At what biaxial strain in the (001) plane does the strain normal to the plane of Zn3SbP (Pmm2) come to 2.6 %, within 0.2 %? To answer this, we ran calculations with PBEsol in VASP 6.6.1 at a sequence of settings. The set of settings we were able to run comprises -2.4, -1.2, +1.2 and +2.4 % and nothing else.

The first run, at +1.2 %, gave -1.1 %.

The value obtained so far was too low, and since a crystal that is stretched in a plane usually gets thinner across it, the search moved to -1.2 %, which gave 1.2 %.

From a linear estimate based on the last two runs we expected the target at about -2.7 %, so we ran at -2.4 %, the closest setting available, and obtained 2.5 %.

Since this is within the tolerance, the search was complete.